Task: find the pressure at which the lattice parameter b of Ga5As3N2 (Imm2) reaches 18.4801 Å, within 0.0300 Å. Calculations use LDA in SIESTA. Only 0, 3, 6 and 12 GPa are available as settings for the runs.

A first run at 6 GPa gives a value of 18.5640 Å. The result so far is too high, and pressure usually shortens the lattice parameters. On that basis the search continues with 12 GPa, which returns 18.4243 Å. The search stops here without a result inside the tolerance. The target, 18.4801 Å, falls between the values from the neighbouring settings 6 GPa and 12 GPa. Setting 12 GPa gives the closest value, 18.4243 Å. By linear interpolation, the target would be reached at about 9.6 GPa.